Screening crystals of space group P4/mmm that contain selenium for a given density

The question here is which of 11 crystals of space group P4/mmm that contain selenium has a density of 6.272 g/cm³, within 0.100 g/cm³. The density was calculated with PBE in VASP 6.6.1, for one candidate at a time.

The table below lists the mean atomic mass of each candidate, which is already known.

| candidate | mean atomic mass (u) |
|---|---|
| PbSe2 | 121.71 |
| Zr3SeS2 | 69.46 |
| LiSe3 | 60.96 |
| Ga3As4Se | 73.48 |
| NbPdSe4 | 85.87 |
| InSe5 | 84.95 |
| InBSe2 | 70.89 |
| Si2Bi2Se | 110.62 |
| Zn2CdSeS2 | 64.38 |
| Na4SeS | 33.83 |
| ZrAg4Se3 | 94.95 |

Among crystals of space group P4/mmm that contain selenium, a higher mean atomic mass mostly goes with a higher density, according to earlier results. This guides which candidate to try next.

The search begins with Zn2CdSeS2. Its density is 4.524 g/cm³. This is too low, so the next candidate should have a higher mean atomic mass. We chose ZrAg4Se3, with a mean atomic mass of 94.95 u, which gives 7.559 g/cm³. From the last two results, a straight line suggests a mean atomic mass of about 81.99 u. The nearest candidate still available is InSe5, with 84.95 u, and its result is 5.013 g/cm³. A linear estimate from the last two results places the target near a mean atomic mass of 89.90 u. The closest remaining candidate is NbPdSe4, at 85.87 u, which gives 6.197 g/cm³. This crystal satisfies the target of 6.272 g/cm³, which ends the search.